The goal is to find, among 13 crystals of three elements, a crystal whose basal-plane product of resistivity and mean free path is 17.6 ×10⁻¹⁶ Ω m² to within 0.4 ×10⁻¹⁶ Ω m². The basal-plane product of resistivity and mean free path was computed with PBEsol in VASP, candidate by candidate.

Earlier calculations give the following volume per atom for the candidates:

| candidate | structure | volume per atom (Å³) |
|---|---|---|
| Zr2TiN3 | P-3m1 | 11.0 |
| VWN | R3m | 11.1 |
| TiMoC | I4_1md | 12.6 |
| TaAl2Rh | P4/mmm | 15.0 |
| FeCo2Ni | I4/mmm | 10.6 |
| AlCu2Pt | R-3m | 13.3 |
| In2Ni3Ag | P-6m2 | 16.3 |
| NbWSi4 | P4/mmm | 13.9 |
| Ga4CuIr | I422 | 15.2 |
| Ti3MoSi2 | P-3m1 | 14.5 |
| Hf2Al3Pd | R-3m | 16.7 |
| Ti3C2N | I4/mmm | 9.7 |
| Co2NiRh | P3m1 | 11.4 |

Earlier results for crystals of three elements show that a larger volume per atom mostly goes with a larger basal-plane product of resistivity and mean free path, so that's a useful guide for picking the next candidate.

First up: Zr2TiN3, with a basal-plane product of resistivity and mean free path of 7.6 ×10⁻¹⁶ Ω m². Too low means going to a larger volume per atom. For Hf2Al3Pd (volume per atom 16.7 Å³) the result is 17.7 ×10⁻¹⁶ Ω m². It's within the tolerance, so this is the one. Total: two runs.